Screening of films that contain niobium for a prescribed ionisation energy

Which of 9 films that contain niobium has an ionisation energy of 7.07 eV, within 0.05 eV? Candidates are calculated one after another with PBE in VASP. The calculations were based on structures previously relaxed with PBEsol.

From previous calculations, the band gap is available for each candidate. These values are given below.

```
candidate         crystal structure    film  band gap (eV)
NbAlO4(001)                    C2/m  18.5 Å            3.2
Nb2O5(010)                     Pmmn  19.3 Å            1.3
NbGaO4(010)                    Cmmm  10.0 Å            1.7
Li2TaNbO6(11-20)                R-3  10.3 Å            3.2
NaNbO3(11-20)                   R3c   8.2 Å            2.8
LaNbSi2O8(100)                I-4m2   3.4 Å            1.4
YNbO4(010)                     C2/c  10.9 Å            3.4
LiNbO2(11-20)              P6_3/mmc   7.2 Å            0.4
ScNbO4(001)                    P2/c   5.1 Å            2.9
```

In choosing among the candidates, use is made of the observation that, for films that contain niobium, a larger band gap mostly goes with a higher ionisation energy.

An ionisation energy of 3.00 eV is obtained for LiNbO2(11-20), the first candidate. The result is too low. YNbO4(010), whose band gap is larger at 3.4 eV, follows and gives 7.05 eV. The search among the crystals ends here, since this one fulfils the condition.